Finding a crystal with a given Debye temperature among crystals of the Cu3Au type that contain lead

Of 8 crystals of the Cu3Au type that contain lead, which reaches a Debye temperature of 168.8 K (tolerance 1.0 K)? Each candidate is calculated in turn with MACE-MPA-0 in MACE.

Volume per atom of each candidate, from earlier calculations:

```json
[
  {"candidate": "NaPb3", "volume per atom (Å³)": 29.828},
  {"candidate": "AgPb3", "volume per atom (Å³)": 28.319},
  {"candidate": "MgPb3", "volume per atom (Å³)": 29.317},
  {"candidate": "La3Pb", "volume per atom (Å³)": 32.687},
  {"candidate": "YPb3", "volume per atom (Å³)": 29.136},
  {"candidate": "CaPb3", "volume per atom (Å³)": 30.338},
  {"candidate": "LaPb3", "volume per atom (Å³)": 30.465},
  {"candidate": "SrPb3", "volume per atom (Å³)": 32.114}
]
```

Guide for the search: in crystals of the Cu3Au type that contain lead, earlier results pair a larger volume per atom mostly with a higher Debye temperature.

The first candidate, CaPb3, gives 137.1 K. A larger volume per atom should raise the result. Candidate La3Pb (32.687 Å³) gives 168.8 K. This crystal is the one sought. Search complete.